Screening crystals of space group I-42d that contain arsenic for a given effective electron mass

Which of the 10 crystals of space group I-42d that contain arsenic has an effective electron mass within 0.020 mₑ of 0.450 mₑ? I calculated the candidates in turn with PBEsol, using VASP. From earlier calculations, the minimum direct gap is already available for all candidates:

| candidate | minimum direct gap (eV) |
|---|---|
| SrSiAs2 | 0.788 |
| MgGeAs2 | 0.679 |
| CdSiAs2 | 0.581 |
| MgSnAs2 | 0.472 |
| AlInAs2 | 0.733 |
| Y2AsPO8 | 4.440 |
| CaSiAs2 | 1.180 |
| GaAlAs2 | 1.174 |
| ZnSiAs2 | 1.031 |
| MgSiAs2 | 1.061 |

Earlier results for crystals of space group I-42d that contain arsenic show that those with a larger minimum direct gap mostly also have a larger effective electron mass, and this is used to guide the choice of candidates.

The first candidate is SrSiAs2, with a calculated effective electron mass of 0.374 mₑ. Since the result is below the target, I chose a crystal with a larger minimum direct gap, namely GaAlAs2 (1.174 eV), which gave 0.071 mₑ. This result for GaAlAs2 runs against the expected trend, so the minimum direct gap cannot be relied on entirely. Since the result is below the target, I chose a crystal with a larger minimum direct gap, namely Y2AsPO8 (4.440 eV), which gave 0.856 mₑ. The value is too high. Moving to a smaller minimum direct gap, the next candidate was CaSiAs2, with 1.180 eV, and it gave 0.450 mₑ. With this result, the crystal sought has been found, after four runs.